A search among crystals that contain lanthanum for a crystal with a given maximum zone-centre phonon frequency without LO shift

This protocol describes a search through 13 crystals that contain lanthanum for a maximum zone-centre phonon frequency without LO shift of 240.6 cm⁻¹, within 20.0 cm⁻¹. The candidates are calculated one by one with Quantum ESPRESSO at the PBEsol level.

Previous calculations provide the mean nearest-neighbour distance of all candidates, and we summarise them in the table that follows.

| candidate | structure | mean nearest-neighbour distance (Å) |
|---|---|---|
| LaTiO3 | cubic perovskite | 2.113 |
| La2I3Br3 | P-6 | 3.165 |
| SrLaAlO4 | I4mm | 2.077 |
| Li2LaIn | Heusler | 3.045 |
| LaPtSb | half-Heusler | 2.928 |
| LaHg2 | P6/mmm | 3.045 |
| LaRuSi | P4/nmm | 2.634 |
| SrLaInO4 | I4mm | 2.162 |
| Ba2LaSbO6 | R-3 | 2.192 |
| NaLaMoO5 | P4/nmm | 2.043 |
| LaBi | rock salt | 3.276 |
| SrLa | WC type | 3.852 |
| La3YN | Pm-3m | 2.779 |

Among crystals that contain lanthanum, a larger mean nearest-neighbour distance mostly goes with a lower maximum zone-centre phonon frequency without LO shift, as earlier results show. We use this to choose which candidate to calculate. We begin with La2I3Br3. Result: 143.7 cm⁻¹. That is too low, so a crystal with a smaller mean nearest-neighbour distance is next: LaPtSb, with a mean nearest-neighbour distance of 2.928 Å. It gives 155.2 cm⁻¹. Since we are below the target, we move to a smaller mean nearest-neighbour distance. La3YN, at 2.779 Å, gives 232.9 cm⁻¹. This crystal is therefore the one we were looking for, and the search ends after three runs.